I wanted the strain along [0001] under uniaxial stress at which MgPbSeS (R3m) has a transverse strain of -0.309 %, to within 0.070 %. To find it, I ran PET-OMat-S in UPET. The only settings available for runs are -2.4, -1.2, +1.2 and +2.4 %.

I started at -1.2 %, which gives 0.396 %. The result so far is too high. Since a crystal that is stretched in one direction usually shrinks across it, I moved to +1.2 %, which gives -0.357 %. The target of -0.309 % is met within the tolerance, and the search stops. For exactly -0.309 %, interpolation between the runs gives about +1.05 %.